Among 9 crystals that contain nitrogen, I looked for one with an effective hole mass of 2.214 mₑ within 0.010 mₑ, calculating the effective hole mass with r2SCAN in GPAW for one candidate at a time. For the geometries, I used structures relaxed beforehand with a different method, PBEsol.

From earlier calculations, I compiled the minimum direct gap of all candidates, as listed below.

```
candidate  structure  minimum direct gap (eV)
NaN3            R-3m                      4.9
AlGa2N3           R3                      3.2
GaAlN2           R3m                      3.4
YScN2           P3m1                      2.2
GaInN2           R3m                      0.6
GaIn2N3        P-3m1                      1.1
Y3Sc2InN6       P2/m                      1.0
Al2GaN3         Immm                      3.6
ZnSiN2          R-3m                      3.4
```

Among crystals that contain nitrogen, a larger minimum direct gap has in earlier calculations mostly gone together with a larger effective hole mass, and I relied on this to choose the next candidate.

My first calculation was for GaAlN2, giving 0.520 mₑ. Since the result is below the target, the next candidate was NaN3, with a larger minimum direct gap of 4.9 eV. This gave 2.215 mₑ. The crystal thus meets the criterion, and the search was complete after two runs.